The task: find, among 10 crystals with the rock-salt structure that contain selenium, a crystal whose density is 5.89 g/cm³, within 0.20 g/cm³. Each candidate gets its own PBE+D3(BJ) calculation in VASP 6.6.1.

Below we list the mean atomic mass of the candidates, known beforehand.

\begin{tabular}{lr}
\hline
candidate & mean atomic mass (u) \\
\hline
CdSe & 96 \\
PtSe & 137 \\
CaSe & 60 \\
HoSe & 122 \\
YSe & 84 \\
MgSe & 52 \\
GeSe & 76 \\
BiSe & 144 \\
PbSe & 143 \\
SnSe & 99 \\
\hline
\end{tabular}

Earlier results on crystals with the rock-salt structure that contain selenium point to a trend: where the mean atomic mass is higher, the density is mostly higher. This trend guides the choice.

First we calculate PbSe, which gives a density of 8.24 g/cm³. We need a lower value, so we choose HoSe, with a lower mean atomic mass of 122 u. Its result is 8.48 g/cm³. HoSe goes the wrong way. The rule of thumb fails here, and other factors besides the mean atomic mass matter. We need a lower value, so we choose YSe, with a lower mean atomic mass of 84 u. Its result is 6.02 g/cm³. This crystal meets the requirement, and we end the search.